## Search over shear strain between [110] and [001] for the target maximum zone-centre phonon frequency without LO shift of CoSi2 (fluorite)

Runs with PBEsol in the unnamed code determine at which shear strain between [110] and [001] the maximum zone-centre phonon frequency without LO shift of CoSi2 (fluorite) equals 361 cm⁻¹, within 1 cm⁻¹. Our setup supports runs at 0, +2.25, +4.5 and +6.75 % only.

The search begins at 0 %, with a result of 343 cm⁻¹. The first run uses a setting at the end of the available range and gives a value that is too low. Only settings on one side remain, so the next run uses +4.5 %, which gives 356 cm⁻¹.

A straight line through the last two runs reaches the target at about +6.2 %. The nearest available setting is +6.75 %, which gives 361 cm⁻¹. After three runs, the setting +6.75 % gives 361 cm⁻¹ and so meets the target.